# GePb2S3 (P-3m1): finding the biaxial strain in the (0001) plane that gives the wanted strain normal to the plane

At which biaxial strain in the (0001) plane does the strain normal to the plane of GePb2S3 (P-3m1) come to 1.3 %, within 0.2 %? We run PBEsol calculations in VASP to find out. At present the workflow accepts just the settings -2.4, -1.2, +1.2 and +2.4 %.

The first run, at +2.4 %, gives -2.4 %. The result so far is too low. Since a crystal that is stretched in a plane usually gets thinner across it, the search moves to +1.2 %, which gives -1.2 %. A straight line through the last two runs reaches the target at about -1.3 %. The nearest available setting is -1.2 %, and it gives 1.2 %. The result matches 1.3 % within the tolerance, and the search stops after three runs.